Calculations with PBE in the unnamed plane-wave code were made one candidate at a time to find which of 10 crystals of space group I4/mmm had a density of 6.65 g/cm³, with a tolerance of 0.20 g/cm³. The mean atomic mass of each candidate was already known and is listed in the following table.

| candidate | mean atomic mass (u) |
|---|---|
| AlAs2 | 58.9 |
| Be3I | 38.5 |
| GaO3 | 29.4 |
| B3Sb2P | 51.2 |
| Sc3BP2 | 34.6 |
| Zn2Ga | 66.8 |
| Sc2Si2Se | 45.0 |
| PbAs3 | 108.0 |
| Ta2Ga | 143.9 |
| In2BiN2 | 93.3 |

In choosing among the candidates, use was made of earlier results for crystals of space group I4/mmm: those with a higher mean atomic mass had mostly shown a higher density. The first crystal calculated was B3Sb2P. Its density came out at 5.75 g/cm³. Since the result was too low, the search moved to AlAs2, a crystal with a higher mean atomic mass of 58.9 u. Its value was 4.61 g/cm³. For AlAs2, the value moved away from the target rather than toward it. This showed that the mean atomic mass did not decide everything, and the search was continued. Since the result was too low, the search moved to In2BiN2, a crystal with a higher mean atomic mass of 93.3 u. Its value was 6.65 g/cm³. This crystal matched the target, and the search was complete after three runs.